Question: which biaxial strain in the (010) plane gives Si2GeSn3N8 (Pm) a strain normal to the plane of 0.634 %, to within 0.060 %? Runs with SIESTA at the PBE+D3(BJ) level settle it. No setting other than -1.6, -0.8, +0.8 and +1.6 % can be run.

The run at +0.8 % comes first and gives −0.289 %. With the value too low and given that a crystal that is stretched in a plane usually gets thinner across it, the search continues at −0.8 %: 0.308 %. From a straight line through the last two runs, the estimate is −1.67 %. The run at −1.6 %, nearest to it, gives 0.641 %. The target, 0.634 %, is met within tolerance, and the search ends.